### Candidates for a given surface energy among films with (111) faces

The question addressed is which of 8 films with (111) faces has a surface energy of 2.6 J/m², within 0.1 J/m². The surface energy is calculated one candidate at a time with MACE-MPA-0 in MACE.

Below, the candidates are listed together with their mean nearest-neighbour distance, known from earlier calculations.

| candidate | crystal structure | film | mean nearest-neighbour distance (Å) |
|---|---|---|---|
| Mo(111) | bcc | 7.2 Å | 2.6021 |
| Ru2P(111) | antifluorite | 15.8 Å | 2.3913 |
| Al(111) | fcc | 7.0 Å | 2.8558 |
| Mg2Sc6O(111) | Fm-3m | 15.6 Å | 2.4453 |
| TmMg3(111) | Cu3Au type | 5.4 Å | 3.1518 |
| AlFe3(111) | Cu3Au type | 4.2 Å | 2.4584 |
| PdPt3(111) | Cu3Au type | 11.4 Å | 2.7923 |
| ZnPt3(111) | Cu3Au type | 11.2 Å | 2.7451 |

Among films with (111) faces, a larger mean nearest-neighbour distance has mostly been found together with a lower surface energy in earlier results. The choice of the next candidate is guided by this.

A first calculation was made for TmMg3(111), giving 0.7 J/m². The value is too low. The search moves to a smaller mean nearest-neighbour distance. For Mo(111), with 2.6021 Å, the result is 3.2 J/m². A linear estimate from the last two results places the target near a mean nearest-neighbour distance of 2.7340 Å. The closest remaining candidate is ZnPt3(111), at 2.7451 Å, for which 1.5 J/m² was obtained. The search has been concluded without a match. On the basis of the results obtained so far and the rule used to guide the search, the wanted crystal is expected to have a mean nearest-neighbour distance between 2.6021 Å and 2.7451 Å, but none of the untried candidates falls in that range. The closest result, 3.2 J/m², was obtained for Mo(111).